## Identifying a crystal with a prescribed shear modulus among crystals of two elements

Calculations with PBE in Quantum ESPRESSO are used to find, among 11 crystals of two elements, a crystal with a shear modulus of 20.6 GPa, within 2.0 GPa. The candidates are treated one at a time. The mean nearest-neighbour distance of each candidate is known from earlier calculations and is listed in the following table.

```
candidate    structure  mean nearest-neighbour distance (Å)
PtSi              Pnma                                 2.44
Au2Pb      cubic Laves                                 3.03
AuBi2         fluorite                                 3.06
LuS        zinc blende                                 2.57
Al3Rh       Cu3Au type                                 2.74
CaPd2      cubic Laves                                 2.90
LiPd         CsCl type                                 2.59
InBi       zinc blende                                 2.97
ZrH2            I4/mmm                                 2.08
BeS        zinc blende                                 2.11
Li3Bi            Fm-3m                                 2.91
```

As earlier results for crystals of two elements show, those with a larger mean nearest-neighbour distance mostly have a lower shear modulus, and this relationship informs the order in which candidates are examined.

Starting with CaPd2, the calculated shear modulus is 38.1 GPa.

This value is too high, so a crystal with a larger mean nearest-neighbour distance is considered next: AuBi2, whose mean nearest-neighbour distance is 3.06 Å. It gives 6.7 GPa.

Drawing a straight line through the two most recent results, the target corresponds to a mean nearest-neighbour distance of roughly 2.99 Å. Among the candidates left, InBi, with 2.97 Å, lies closest, and its calculation gives 13.1 GPa.

A linear estimate from the last two results puts the target near a mean nearest-neighbour distance of 2.86 Å. The closest remaining candidate is Li3Bi (2.91 Å), which yields 21.4 GPa.

The deviation from the target lies within the tolerance. This crystal is accordingly the one sought, found after four runs.